The question is which pressure brings the lattice parameter c of Pr2CuS4 (I4/mmm) to 14.80 Å, within 0.01 Å. Calculations with PBEsol in VASP 6.6.1 answer it. The available settings are 0, 1, 2 and 3 GPa. No others can be run.

First setting: 3 GPa. Result: 14.75 Å. The value so far is too low. It is known that pressure usually shortens the lattice parameters. This points to 1 GPa. The run there gave 14.86 Å.

A straight line through the last two results points to roughly 2.1 GPa. The next run uses 2 GPa, the nearest setting. It yields 14.80 Å. The value falls inside the tolerance. The search took three runs in all.